## Selection of a candidate from crystals of three elements on the basis of density

We sought, among 16 crystals of three elements, a crystal with a density of 4.090 g/cm³, within 0.200 g/cm³. The density was calculated for one candidate at a time with r2SCAN in GPAW 26.7.0.

Known values of mean atomic mass for the candidates are collected in the table below.

| candidate | structure | mean atomic mass (u) |
|---|---|---|
| Sr2ZnN2 | I4/mmm | 54 |
| K2TaCl6 | Fm-3m | 52 |
| GaIn2P3 | P3m1 | 65 |
| NaGeI3 | cubic perovskite | 95 |
| W3MoSi8 | P2/m | 73 |
| CuRh2Sn | Heusler | 97 |
| BaPd2P2 | P4/mmm | 82 |
| Tl2IBr | P4/mmm | 154 |
| BaIn2P2 | P6_3/mmc | 86 |
| SrIn2P2 | P6_3/mmc | 76 |
| HgZnTe2 | R3m | 130 |
| Mg3CdO4 | P-4m2 | 31 |
| RbTlH2 | P4/mmm | 73 |
| Si11GeN16 | P1 | 22 |
| YMgAg | P6_3/mmc | 74 |
| AlAuTe2 | I-42d | 120 |

For crystals of three elements, earlier calculations indicate that the density is mostly higher where the mean atomic mass is higher. This relation informed the order in which candidates were examined.

We began with BaPd2P2, obtaining a density of 6.498 g/cm³. This is too high, so a crystal with a lower mean atomic mass was chosen next: Mg3CdO4, with a mean atomic mass of 31 u. It gives 4.010 g/cm³. This crystal meets the requirement, and no further candidates were examined.